Searching among films that contain tungsten for a given density of states near the Fermi level

I wanted to find out which of 10 films that contain tungsten had a density of states near the Fermi level of 0.928 states/eV per atom, within 0.040 states/eV per atom. The candidates were calculated one at a time with PBE in VASP.

The following table gives the mean nearest-neighbour distance of the candidates, which had been calculated earlier.

```
candidate	crystal structure	film	mean nearest-neighbour distance (Å)
Nb2WMo2(010)	Fmm2	9.1 Å	2.72
Ni2WMo(001)	–	11 Å, W at the surface	2.52
HfWC(11-20)	P3m1	7.8 Å	2.11
HfTaWC3(001)	–	10 Å, W at the surface	2.19
WMo6(100)	C2/m	9.0 Å	2.58
NbW2Mo2(100)	C2/m	6.5 Å	2.64
NbW2(001)	I4/mmm	9.7 Å	2.70
AlFe2W(110)	Heusler	6.2 Å	2.47
Ti2Cu3W(11-20)	–	8 Å, W at the surface	2.47
WC(10-10)	NiAs type	12.6 Å	2.17
```

Earlier results showed a trend for films that contain tungsten: those with a larger mean nearest-neighbour distance mostly had a higher density of states near the Fermi level. This guided which candidate was tried.

I started with HfWC(11-20), which gave 0.706 states/eV per atom. This was too low, so a crystal with a larger mean nearest-neighbour distance was chosen next: HfTaWC3(001), whose mean nearest-neighbour distance was 2.19 Å. It gave 0.340 states/eV per atom. The result for HfTaWC3(001) did not follow the rule of thumb and moved away from the target. Other factors besides the mean nearest-neighbour distance must have played a part, and the search went on. To bring the value up, a candidate with a larger mean nearest-neighbour distance was needed. The choice was Ni2WMo(001), at 2.52 Å, and its result was 1.417 states/eV per atom. To bring the value down, a candidate with a smaller mean nearest-neighbour distance was needed. The choice was AlFe2W(110), at 2.47 Å, and its result was 0.907 states/eV per atom. This was the crystal that was being looked for, so the search ended.